**Volume per atom of CoSb2 (Pnnm) as a function of strain along [010] under uniaxial stress, and where it meets the target**

The question here is at which strain along [010] under uniaxial stress the volume per atom of CoSb2 (Pnnm) reaches 19.694 Å³, within 0.020 Å³. I answered it with PBEsol calculations in VASP. I should say that runs are possible at -1, 0, +1 and +2 % and at nothing in between.

Starting at -1 %, the result was 19.455 Å³.

The value so far is too low. Since stretching a crystal usually gives it more volume, the next setting belongs on the side that corrects this, so I tried +1 %, which gives 19.699 Å³.

That meets the target within the tolerance, so there was no need to go further. In all, the search used two runs.